## Finding a target Young's modulus among crystals that contain beryllium

Which of 9 crystals that contain beryllium has a Young's modulus of 20.3 GPa, within 4.0 GPa? The Young's modulus is calculated with PET-OMAD-S+D3(BJ) in UPET 0.3.1, one candidate at a time.

Earlier calculations provide the volume per atom for each candidate, as listed in the table.

```
candidate  structure  volume per atom (Å³)
Be2SeS         I-42d                  15.0
Be2TeS         P-4m2                  17.4
BeCl2           Ibam                  20.7
BeCl2      CdI2 type                  16.6
ZnBeS2        Pmc2_1                  16.1
Be2BrCl3          Cm                  21.8
MgBeHgS3        P3m1                  19.8
Be3CdSe3S        R3m                  18.2
Zn2BeSeS2      I-4m2                  17.9
```

For crystals that contain beryllium, a larger volume per atom mostly goes with a lower Young's modulus. The search uses this trend to pick candidates.

The search begins with ZnBeS2, which gives a Young's modulus of 116.0 GPa.

The result is too high. We turn to a larger volume per atom and choose BeCl2 (Ibam) (20.7 Å³). It yields 17.5 GPa.

This is the crystal that was sought.